Search for a target band gap among crystals of space group R-3

Among 11 crystals of space group R-3, a crystal with a band gap within 0.20 eV of 4.17 eV is sought. Each candidate is calculated in turn with LDA, using VASP. Values of the formation energy for all candidates were available from earlier calculations and are collected below.

| candidate | formation energy (eV/atom) |
|---|---|
| AlAuC2O6 | -1.719 |
| AlIn3O6 | -2.256 |
| FeAuC2O6 | -1.193 |
| YMo6S8 | -1.117 |
| AlAgC2O6 | -1.898 |
| CdSnS3 | -0.535 |
| LuAlO3 | -3.612 |
| Sr2TaBiO6 | -2.918 |
| ZnGeO3 | -1.956 |
| AlCuC2O6 | -1.893 |
| MnAuC2O6 | -1.268 |

For crystals of space group R-3, earlier results indicate that the band gap is mostly smaller where the formation energy is higher. The choice of candidates follows this.

1. We start with YMo6S8, which gives 0.00 eV.
2. This is too low, so a crystal with a lower formation energy is next: LuAlO3, with a formation energy of -3.612 eV/atom. It gives 4.80 eV.
3. From a straight line through the two latest results, the target corresponds to a formation energy of roughly -3.285 eV/atom. Among the remaining crystals, Sr2TaBiO6 (-2.918 eV/atom) is closest. Its result is 2.23 eV.

For the target of 4.17 eV, the computed values and the search rule place the required formation energy between -3.612 eV/atom and -2.918 eV/atom. No remaining candidate has formation energy in this range, so the search was stopped after three runs. The nearest value obtained was 4.80 eV, for LuAlO3.